# Matching a wanted electron affinity among films with (10-10) faces

This section looks for one among 11 films with (10-10) faces with an electron affinity of 3.804 eV, within 0.100 eV. Candidates are calculated one at a time with LDA in SIESTA 5.4.2. Before these calculations, the structures were relaxed with PBEsol. For each candidate, the band gap is already known from earlier calculations. The following table gives these values.

```
candidate,crystal structure,film,band gap (eV)
MgSe(10-10),wurtzite,11.0 Å,2.630
GaN(10-10),wurtzite,8.3 Å,1.727
SiGe5C6(10-10),P31m,9.5 Å,0.403
Al5GaN6(10-10),P31m,4.7 Å,1.984
GeC(10-10),wurtzite,"5.6 Å, H-capped",3.024
CaLiP(10-10),P-62m,6.0 Å,0.876
SiGe3(10-10),P6_3mc,"13.7 Å, H-capped",0.607
AlN(10-10),wurtzite,13.5 Å,2.834
ScInN2(10-10),R-3m,3.8 Å,0.515
NaLi2H3(10-10),P-3m1,7.9 Å,2.318
Mg2Zn3CdO6(10-10),P31m,14.9 Å,1.512
```

The choice is guided by earlier results. For films with (10-10) faces, those with a larger band gap mostly show a smaller electron affinity.

The first calculation is for AlN(10-10). Its electron affinity is 3.080 eV. This is too low. So the next candidate should have a smaller band gap. It is NaLi2H3(10-10), with a band gap of 2.318 eV. It gives 1.214 eV. This is further from the target than before, although the rule of thumb said otherwise. The case of NaLi2H3(10-10) shows that the band gap is not all that counts. The search goes on. As the value falls short of the target, the next candidate should have a smaller band gap. This is SiGe5C6(10-10), at 0.403 eV, which gives 4.356 eV. On a straight line through the last two points, the target lies at a band gap of about 0.739 eV. SiGe3(10-10), with 0.607 eV, is nearest among those left. Its result is 3.786 eV. That matches the target. No further crystal needs to be checked.